## Biaxial strain in the (001) plane required for a target band gap in Zr3GeO8 (I-42m)

At which biaxial strain in the (001) plane does the band gap of Zr3GeO8 (I-42m) come to 4.105 eV, within 0.010 eV? Calculations with PBE in VASP answer this. Runs are possible at -1.6, -0.8, 0, +0.8 and +1.6 % and at no other setting.

A first run at -1.6 % gives 4.155 eV. The starting setting sat at the edge of what is available, and the value it produced is too high. That leaves only settings on one side. Running 0 % next gives 4.048 eV. From the last two runs, a linear estimate places the target near -0.85 %. The run at -0.8 %, the nearest available setting, gives 4.108 eV. With 4.108 eV at -0.8 %, the target of 4.105 eV is met after three runs.